The aim is to identify which of 10 crystals that contain zinc has a Young's modulus of 116 GPa within 3 GPa. Candidates are calculated one after another with MACE-MPA-0+D3(BJ) in MACE 0.3.16. Below, each candidate is listed with its formation energy from earlier calculations.

```
candidate    structure  formation energy (eV/atom)
Cs2ZnS2O6         R-3m                     -1.7513
MgZnI4            P2/m                     -1.1009
Mg2ZnCl6          C2/m                     -1.8248
Zn2Cd2Te3Se       Fmm2                     -0.4197
ZnCd3TeSe2S         Cm                     -0.5477
MgZnO2              Cm                     -2.2145
HgZnTe2         P6_3mc                     -0.2206
MgZn3CdSe5         R3m                     -0.7606
Zn2AlGa3O8        R-3m                     -2.2013
ZnHgSe2           P3m1                     -0.4110
```

Candidates are selected using a trend found in earlier results for crystals that contain zinc: those with a higher formation energy mostly have a lower Young's modulus.

The calculation of ZnHgSe2 is carried out first and gives 40 GPa. The last result falls short of the target. A candidate with a lower formation energy is therefore calculated: Cs2ZnS2O6 (-1.7513 eV/atom), which yields 46 GPa. This result is below the target, so a crystal with a lower formation energy is taken next: MgZnO2, whose formation energy is -2.2145 eV/atom. It gives 115 GPa. The target is thereby met within the tolerance, and this crystal is taken as the one looked for.